**Searching sheets that contain selenium for a wanted energy above the bulk**

Among 14 sheets that contain selenium, we want one whose energy above the bulk comes to 0.330 J/m², within 0.010 J/m². The calculations use rev-vdW-DF2 in VASP, one candidate at a time.

Here is the layer spacing for each candidate, as found in earlier calculations:

| candidate | form | layer spacing (Å) |
|---|---|---|
| WSe2 | 3 layers | 6.562 |
| GeSe | 4 layers | 5.519 |
| W2SeS3 | 3 layers | 6.310 |
| PbSeO3 | 2 layers | 4.231 |
| ZrSe2 | 3 layers | 6.150 |
| CdSnSeS | 2 layers | 7.926 |
| PbSe | 3 layers | 5.997 |
| GeSnSeS | 3 layers | 5.468 |
| Ga2InSe3 | 2 layers | 8.162 |
| TaMoSe2S2 | 3 layers | 6.274 |
| Pt3Te2Se4 | 2 layers | 15.138 |
| Hf3Te2Se3S | 2 layers | 6.391 |
| ZnSnSeS | 2 layers | 7.960 |
| HfSnSe2S2 | 2 layers | 6.031 |

Here is a helpful pattern from earlier results: among sheets that contain selenium, the energy above the bulk mostly falls as the layer spacing rises. So we let the layer spacing guide our choice.

We begin with ZnSnSeS, and the result is 0.298 J/m². Since the result is too low, the next candidate should have a smaller layer spacing. We take CdSnSeS (7.926 Å) and get 0.338 J/m². That is the crystal we wanted. The search ends here.